The aim is to find the pressure at which HfTiPb2S6 (Pmm2) has a volume per atom of 22.41 Å³, to within 0.20 Å³. Calculations were carried out with PBE in GPAW. Results can be obtained at 0, 2, 4 and 6 GPa, but not at intermediate or further settings.

The search begins at 0 GPa, where the result is 25.89 Å³.

So far the value is too high. It is known that pressure lowers the volume per atom. The search therefore continues with 2 GPa, and the result is 23.93 Å³.

A straight line through the last two runs reaches the target at about 3.6 GPa. The nearest available setting, 4 GPa, gives 23.04 Å³.

A linear estimate from the last two results places the target near 5.4 GPa, so the next run is made at 6 GPa, yielding 22.36 Å³.

As this lies within the tolerance around the target value, 22.41 Å³, the search stops here after four runs.